For NaCl (rock salt), the share of Cl replaced by Br is to be found at which the longitudinal speed of sound equals 3.8 km/s to within 0.1 km/s. The question is answered by calculations with PBE, using GPAW. No settings other than 0, 25, 50, 75 and 100 % were considered in the calculations.

A first run is made at 100 %. It gives 3.3 km/s. A value that was too low was obtained in the first run, which used one of the two extreme settings. The remaining candidates all lay on one side, and 50 % was taken next. The result was 3.8 km/s. The deviation from the target is within the tolerance. The search was therefore closed.